Problem: determine the pressure that gives GeBiSb3S7 (P3m1) a density of 5.111 g/cm³ ± 0.010 g/cm³. Method: r2SCAN+rVV10, as run in the unnamed code. Runs can be carried out at 0, 0.5, 1 and 2 GPa, and at no other setting.

The first run, at 0 GPa, gives 5.045 g/cm³.

The current value is too low, and pressure raises the density. Accordingly, 0.5 GPa is chosen next. It gives 5.113 g/cm³. This meets the target of 5.111 g/cm³ within the tolerance. The search is complete.